# Matching a wanted electron affinity with one of the single layers that contain iodine

Here the search runs over crystals, not settings: 10 single layers that contain iodine, each calculated in turn with LDA in CP2K 2026.2, until one has an electron affinity of 4.63 eV within 0.04 eV.

Earlier calculations give the mean nearest-neighbour distance of each candidate:

| candidate | mean nearest-neighbour distance (Å) |
|---|---|
| TiPbI3Cl3 | 2.553 |
| GeSnPI | 2.599 |
| LaIO | 2.721 |
| BiSbI6 | 3.015 |
| CrI3 | 2.679 |
| BiI3 | 3.061 |
| MnI2 | 2.840 |
| Bi2PICl2 | 2.721 |
| YBiI6 | 2.985 |
| InI3 | 2.899 |

In earlier results for single layers that contain iodine, the electron affinity mostly falls as the mean nearest-neighbour distance rises, so a larger mean nearest-neighbour distance points to a smaller electron affinity. This guides our choice.

The first candidate is Bi2PICl2, with an electron affinity of 4.18 eV.

Since the value is too low, the next candidate has a smaller mean nearest-neighbour distance: TiPbI3Cl3 with 2.553 Å, giving 5.22 eV.

The last two results give a linear estimate of about 2.648 Å for the mean nearest-neighbour distance. Of the remaining crystals, CrI3, at 2.679 Å, is nearest, and it gives 4.62 eV.

So this is the crystal we wanted, found after three runs.